**Finding a crystal with a given substitution energy among point defects in crystals that contain oxygen**

Suppose we want a crystal with a substitution energy of 5.1 eV, give or take 0.3 eV, among 13 point defects in crystals that contain oxygen. We calculate the substitution energy of the candidates one by one with optPBE-vdW, using VASP 6.6.1. Before starting, it helps to look at the change in volume per atom of the candidates, which earlier calculations have already provided.

| candidate | crystal structure | defect | change in volume (%) |
|---|---|---|---|
| La2BiO2 | I4/mmm | N-doped, cell of 25 atoms | 1.9 |
| MgO | rock salt | Ni-doped, cell of 54 atoms | −0.1 |
| CaWO4 | I4_1/a | V-doped, cell of 24 atoms | −1.0 |
| AlAgO2 | Pna2_1 | P-doped, cell of 32 atoms | 3.8 |
| La2O3 | P-3m1 | V-doped, cell of 45 atoms | −0.7 |
| GeO2 | Pbcn | Se-doped, cell of 24 atoms | 9.2 |
| InGaZnO4 | R3m | Nb-doped, cell of 28 atoms | 0.8 |
| BaFeO3 | P6_3/mmc | Mn-doped, cell of 30 atoms | 0.6 |
| WO3 | P4/ncc | In-doped, cell of 32 atoms | 6.8 |
| ZnO | wurtzite | Rh-doped, cell of 36 atoms | 1.2 |
| ScVO4 | I4_1/a | Bi-doped, cell of 24 atoms | 4.3 |
| Li3PO4 | Pmn2_1 | Br-doped, cell of 32 atoms | 8.2 |
| SnO2 | P4_2/mnm | Y-doped, cell of 24 atoms | 3.4 |

For point defects in crystals that contain oxygen, earlier results show that the change in volume per atom and the substitution energy mostly rise together, so that a larger change in volume per atom goes with a higher substitution energy. We used this trend to pick the next candidate. The calculation for Br-doped Li3PO4, the first candidate, gives 6.3 eV. Since we are above the target, we look for a smaller change in volume per atom. For In-doped WO3 it is 6.8 %, and the result is 8.9 eV. Against the rule of thumb, In-doped WO3 takes us further from the target. The change in volume per atom is clearly not the whole story, but the search goes on. We need to bring the value down, so the next crystal should have a smaller change in volume per atom. We pick Y-doped SnO2 (3.4 %) and get −3.0 eV. That is too low. The next candidate should have a larger change in volume per atom, so we choose Bi-doped ScVO4, with 4.3 %, and obtain 6.4 eV. If the result changes linearly with the change in volume per atom through the last two points, the target lies at about 4.2 %. We therefore take P-doped AlAgO2, whose change in volume per atom of 3.8 % is the closest left, and get 5.0 eV. With this result the crystal meets the requirement, and the search stops.